# The effective hole mass of crystals of space group Pm that contain tellurium: a targeted screening

This search looks among 10 crystals of space group Pm that contain tellurium for one whose effective hole mass is 0.35 mₑ within 0.01 mₑ, calculating candidates one by one with r2SCAN in GPAW.

Values of the band gap from earlier calculations are available for all candidates and appear in the table that follows.

```json
[
  {"candidate": "MgZnCd2Te4", "band gap (eV)": 1.492},
  {"candidate": "Zn7HgTe8", "band gap (eV)": 1.316},
  {"candidate": "Zn5HgTe6", "band gap (eV)": 1.239},
  {"candidate": "Mg4Cd4Te5Se3", "band gap (eV)": 1.650},
  {"candidate": "MgZn3Cd4Te5Se3", "band gap (eV)": 1.153},
  {"candidate": "Cd6TeSe3S2", "band gap (eV)": 0.801},
  {"candidate": "ZnCd3Te4", "band gap (eV)": 1.221},
  {"candidate": "Cd5Te3SeS", "band gap (eV)": 0.660},
  {"candidate": "Zn4Cd4Te5Se3", "band gap (eV)": 1.043},
  {"candidate": "ZnCd3Te2SeS", "band gap (eV)": 0.324}
]
```

For crystals of space group Pm that contain tellurium, earlier results indicate that the effective hole mass is mostly larger where the band gap is larger, and the search made use of this. Starting with ZnCd3Te2SeS, the calculated effective hole mass is 0.20 mₑ. The value falls short of the target, so the next candidate has a larger band gap. This is Zn5HgTe6, with 1.239 eV, and it gives 0.22 mₑ. This is too low, so a crystal with a larger band gap comes next: Mg4Cd4Te5Se3, whose band gap is 1.650 eV. It gives 0.44 mₑ. The straight line through the last two points reaches the target at a band gap near 1.482 eV, and MgZnCd2Te4, whose band gap of 1.492 eV is closest among those left, yields 0.28 mₑ. Taken together, the results so far and the rule that guided the search place the wanted crystal at a band gap between 1.492 eV and 1.650 eV, yet none of the candidates still untried falls in that interval. The closest result came from MgZnCd2Te4, at 0.28 mₑ, and the search ends here after four runs.